Goal: the share of Si replaced by Ge at which the band gap of SiO2 (rutile) reaches 2.31 eV, within 0.20 eV. Calculations use PBE in CP2K. Structures come from an earlier relaxation with LDA. The available settings are 0, 25, 50, 75 and 100 %. No others can be run.

Run 1, at 0 %: 5.55 eV. Run one was at an extreme setting. The value was above the target. Only one direction is left to search. 25 % was tried next. Result: 3.96 eV. Drawing a straight line through the two latest runs points to about 51 %. So the next run is at 50 %, which gives 3.18 eV. The last two points on a straight line give about 78 % for the target. The run goes to 75 %, the nearest option, and gives 2.44 eV. This is close enough. The search is complete after four runs.